Matching a desired change in volume per atom within lanthanum-doped crystals

The aim is to find, among 10 lanthanum-doped crystals, a crystal whose change in volume per atom is 3.955 % within 0.200 %. Each candidate is calculated in turn with PBEsol in VASP. We list the distance to the site's neighbours of the candidates in the table below. The values are taken from earlier calculations.

| candidate | crystal structure | defect | mean distance to neighbours (Å) |
|---|---|---|---|
| BaScGeH | P-6m2 | La-doped, cell of 32 atoms | 2.53 |
| Ba3Si4 | P4_2/mnm | La-doped, cell of 28 atoms | 3.21 |
| Y2CoAgBi2 | R3m | La-doped, cell of 24 atoms | 2.54 |
| BaSrTiSnO6 | F-43m | La-doped, cell of 40 atoms | 2.79 |
| SrSe | I4/mmm | La-doped, +3% biaxial strain in the (001) plane, cell of 32 atoms | 3.07 |
| Lu2Al8Co | P4/mmm | La-doped, cell of 33 atoms | 3.00 |
| HfSnO4 | Pmn2_1 | La-doped, cell of 24 atoms | 2.33 |
| Ba2CaWS6 | I4/m | La-doped, cell of 30 atoms | 3.14 |
| Sr5CdO6 | Pmmm | La-doped, cell of 24 atoms | 2.45 |
| Ba2ScNbO6 | Fm-3m | La-doped, cell of 40 atoms | 2.29 |

Earlier results are available for lanthanum-doped crystals. They show that the change in volume per atom mostly falls as the distance to the site's neighbours rises, so a larger distance to the site's neighbours points to a smaller change in volume per atom. This guides the selection.

The first calculation, for La-doped SrSe, gives -0.377 %. The result is below the target. A smaller distance to the site's neighbours is chosen next: La-doped BaScGeH, with 2.53 Å, which gives -2.026 %. The rule of thumb fails for La-doped BaScGeH, whose result moved away from the target. The distance to the site's neighbours does not account for everything. Since the value is too low, La-doped Ba2ScNbO6 is taken next for its smaller distance to the site's neighbours of 2.29 Å. The result is 4.026 %. This crystal meets the target within the tolerance. The search is complete.